The aim is to find, among 16 crystals that contain mercury, one with a formation energy of −1.7142 eV/atom within 0.0900 eV/atom. Candidates are calculated one by one using MACE-MPA-0 in MACE. Earlier calculations give the following values of mean nearest-neighbour distance for the candidates.

| candidate | mean nearest-neighbour distance (Å) |
|---|---|
| Hg2PBr (P3m1) | 2.74 |
| Mg4HgO5 (R-3m) | 2.16 |
| Be3HgTe2S2 (R3m) | 2.34 |
| Mg5ZnHg2Se4S4 (Imm2) | 2.50 |
| CaHfCu7Hg3 (Pm) | 2.59 |
| ZnCdHgSe3 (P3m1) | 2.59 |
| Hg2GePbO6 (R-3) | 2.04 |
| Ag2HgO2 (I4/mmm) | 2.20 |
| AlInHgO4 (R3m) | 2.03 |
| Mg3HgTe4 (R3m) | 2.82 |
| Mg2ZnHgTe3Se (Aem2) | 2.67 |
| Mg2HgS3 (P6_3mc) | 2.49 |
| Mg5HgO6 (P4/mmm) | 2.10 |
| ZrHgN2 (R-3m) | 2.32 |
| Na12CuAgHg2O8 (Amm2) | 2.20 |
| Mg2Cd3HgTe6 (Cm) | 2.85 |

Earlier results for crystals that contain mercury show that those with a larger mean nearest-neighbour distance mostly have a higher formation energy, and this guides the choice of the next candidate.

The first candidate is Na12CuAgHg2O8, with a calculated formation energy of −1.1061 eV/atom.

Too high. The next choice is AlInHgO4, whose mean nearest-neighbour distance of 2.03 Å is smaller, and it yields −1.7732 eV/atom.

With this result inside the tolerance, the crystal sought has been found.